We sought the biaxial strain in the (0001) plane at which the minimum direct gap of LaY3O6 (R3) reached 4.03 eV to within 0.03 eV, using PBEsol calculations in Quantum ESPRESSO. The search was limited to the settings for which runs were possible, namely -1.2, 0, +1.2 and +2.4 %.

We started at 0 %, which gave 4.47 eV. The result exceeded the target. To find the direction, a second run followed at +1.2 %, which gave 4.24 eV. A straight line through the last two runs reached the target at about +2.3 %. The nearest available setting was +2.4 %, which gave 4.02 eV. This was within the tolerance, and the search ended after three runs.